Which biaxial strain in the (001) plane gives CaClF (P4/nmm) a minimum direct gap of 6.25 eV? The tolerance is 0.01 eV. Runs with r2SCAN in VASP settle this. Only the settings -3, -1.5, 0, +1.5 and +3 % are available for runs.

Run one is at +1.5 %. It gives 6.32 eV. The value is too high. One run gives no direction. The second run, at +3 %, yields 6.33 eV.

The search went the wrong way. Going to the other side, at 0 %, gives 6.31 eV. The trend is right but incomplete. The run at -1.5 %, further along, gives 6.25 eV. This lies within the tolerance, and the search ends.

The following table records each run described above, from first to last.

```
strain (%)  minimum direct gap (eV)
1.5                            6.32
3                              6.33
0                              6.31
-1.5                           6.25
```